This section looks for the strain along [11-20] under uniaxial stress at which the density of WS2 (P6_3/mmc) is 8.05 g/cm³, within 0.01 g/cm³. All runs use LDA in SIESTA 5.4.2. The accessible settings are limited to -1, 0, +1 and +2 %, and no intermediate values can be run.

A first run at 0 % yields 8.09 g/cm³. Physically, stretching a crystal usually lowers its density. The value so far being too high, the next run uses +2 % and produces 7.99 g/cm³. From a linear estimate through the last two runs, the target lies near +0.8 %. The run at +1 %, the closest available, gives 8.04 g/cm³. The search is complete, since this value is within the tolerance.